Calculations with PBEsol in PySCF are used to find the biaxial strain in the (0001) plane at which the band gap of W2Mo2SeS7 (P3m1) is 0.20 eV, within 0.02 eV. The crystal structures used here had previously been relaxed with PBE+D3(BJ). Runs can be performed at -2, -1, 0, +1 and +2 % and at no other settings.

Starting at 0 %, the calculation returns 0.60 eV. The value exceeds the target. Since one run does not indicate the direction of change, a second calculation is made at +1 %. It gives 0.40 eV. A linear estimate from the last two runs gives about +2.0 %. Since +2 % is the nearest available setting, it is used next, yielding 0.21 eV. The target, 0.20 eV, is thus reached within the tolerance after three runs.